Determination of the biaxial strain in the (001) plane yielding a specified mean nearest-neighbour distance for CoNiCu2 (P4mm)

A mean nearest-neighbour distance of 2.3873 Å, within 0.0030 Å, was sought for CoNiCu2 (P4mm) by varying the biaxial strain in the (001) plane. All runs were performed with LDA in VASP 6.6.1. Only the values -3.6, -2.4, -1.2 and 0 % can be sampled in the calculations.

Initially, a value of 2.4133 Å was obtained at 0 %. The result up to this point was too high. This, together with the fact that stretching a crystal usually moves its atoms apart, led to −1.2 % being calculated next, and 2.4006 Å was obtained. According to a straight line through the two latest results, the target lies at about −2.5 %. At −2.4 %, the nearest possible setting, 2.3881 Å was obtained. With this, the target was reached to within the tolerance after three runs in total.